Which of 13 crystals that contain aluminium has an estimated Vickers hardness of 17 GPa, within 1 GPa? To find out, we calculate the estimated Vickers hardness of one candidate after another with PET-MAD-S 1.6 in UPET 0.3.1. For each candidate, the formation energy is already known from previous calculations. The values are:

| candidate | formation energy (eV/atom) |
|---|---|
| Al2InP3 (P3m1) | -0.589 |
| InAlSb2 (P-4m2) | -0.239 |
| Al6P5N (P31m) | -0.783 |
| AlIn4Sb3As2 (Cm) | -0.296 |
| Al2BAs2P (I-4m2) | -0.316 |
| Al4GaInN6 (Pm) | -1.176 |
| Al2GaIn3Sb3As3 (Cm) | -0.274 |
| Al2Ga2SbAsP2 (Pm) | -0.444 |
| AlGa3SbAs3 (Pmm2) | -0.417 |
| Al3In2As3P2 (Imm2) | -0.527 |
| Al3AsP2 (I-4m2) | -0.690 |
| Al5InAs6 (Pm) | -0.567 |
| AlGa4N5 (I-4) | -0.867 |

Among crystals that contain aluminium, a higher formation energy has mostly gone together with a lower estimated Vickers hardness in earlier results. The search uses this as a guide. A first calculation, for Al2InP3, yields 6 GPa. The result lies below the target. We therefore move to a lower formation energy and calculate Al4GaInN6 (-1.176 eV/atom), which yields 17 GPa. It matches the target of 17 GPa within the tolerance, and the search stops after two runs.